Which of 8 palladium-doped crystals that contain silver has a change in volume per atom of 0.8 % within 0.1 %? To answer this, the change in volume per atom was calculated candidate by candidate using PBE in the unnamed plane-wave code. Values of the distance to the site's neighbours from earlier calculations are collected below for all candidates.

```
candidate     crystal structure                      defect  mean distance to neighbours (Å)
LiAgO                     P-42m  Pd-doped, cell of 24 atoms                           2.0384
Al4CoAg                    R-3m  Pd-doped, cell of 24 atoms                           2.5740
Ba2NaCu2AgO4                P-1  Pd-doped, cell of 30 atoms                           1.9765
AlCu3Ag3Sn                   Pm  Pd-doped, cell of 32 atoms                           2.8615
AlCu2Ag                    Cmmm  Pd-doped, cell of 32 atoms                           2.7566
AgAu7                     Fm-3m  Pd-doped, cell of 32 atoms                           2.9123
CaCoAgAs2                 I-4m2  Pd-doped, cell of 30 atoms                           2.7325
Ag                          fcc  Pd-doped, cell of 27 atoms                           2.9085
```

Earlier results for palladium-doped crystals that contain silver show that those with a larger distance to the site's neighbours mostly have a smaller change in volume per atom. This trend guided the choice of candidates.

1. First, Pd-doped Al4CoAg was calculated. The result is 1.8 %.
2. The result is too high. The next candidate, Pd-doped AgAu7, has a larger distance to the site's neighbours (2.9123 Å) and gives -0.6 %.
3. A straight line through the last two points reaches the target at a distance to the site's neighbours of about 2.7150 Å. Among the candidates not yet calculated, Pd-doped CaCoAgAs2 (2.7325 Å) is closest and yields 1.0 %.
4. A straight line through the last two results puts the target at a distance to the site's neighbours of about 2.7550 Å. Of the remaining candidates, Pd-doped AlCu2Ag (2.7566 Å) comes nearest and gives 0.7 %.

This crystal meets the criterion, and the search stops here.